Which of 11 crystals of three elements has an effective electron mass of 0.270 mₑ, within 0.020 mₑ? We calculated the effective electron mass for one candidate at a time with r2SCAN in VASP 6.6.1. The geometries used here come from an earlier relaxation with LDA.

From earlier calculations, the candidates have the following minimum direct gaps:

| candidate | minimum direct gap (eV) |
|---|---|
| MgPbSe2 (R3m) | 1.870 |
| GaIn2Sb3 (Imm2) | 0.302 |
| MgZnSe2 (R3m) | 2.413 |
| HfGeO4 (Pc) | 4.633 |
| WTeO6 (P4mm) | 1.946 |
| Sc2SeS2 (I-4m2) | 0.832 |
| ScTaO4 (I-4m2) | 3.530 |
| Ga2AsP (P3m1) | 1.130 |
| Nb3Al3N8 (P-6) | 1.701 |
| In3As2P (Imm2) | 0.629 |
| Si2N2O (Cmc2_1) | 5.695 |

For crystals of three elements, earlier results show that a larger minimum direct gap mostly goes with a larger effective electron mass. The choice of candidate follows this. For GaIn2Sb3, the first candidate, the effective electron mass is 0.021 mₑ. Too low. A larger minimum direct gap should help, so WTeO6 (1.946 eV) comes next, giving 0.284 mₑ. This meets the target of 0.270 mₑ, so it is the crystal in question.